Finding the share of Ca replaced by Pb at which CaF2 (fluorite) reaches a target shear modulus

In this protocol the share of Ca replaced by Pb is varied until the shear modulus of CaF2 (fluorite), calculated with PBEsol in VASP 6.6.1, matches 41.8 GPa within 0.9 GPa. Only the settings 0, 25, 50, 75 and 100 % are admissible in the runs, which means that the search proceeds over these values alone.

We begin at 50 %, where the calculation yields 31.1 GPa.

The first value is below the target, and to learn which direction to take, we perform a second run at 100 %, where the result is 24.1 GPa.

Because the change took the value further from the target, the search turns to 25 %, on the other side, which yields 35.2 GPa.

Moving on in the same direction, as the last step did not go far enough, we calculate at 0 % and obtain 42.1 GPa.

Since this falls inside the tolerance, the search ends, after four runs in total.

An interpolation between the calculated points indicates that the value would equal 41.8 GPa at roughly 1.1 %.

The runs described above are listed in the table below in the order in which they were carried out.

```
share replaced (%)  shear modulus (GPa)
50                                 31.1
100                                24.1
25                                 35.2
0                                  42.1
```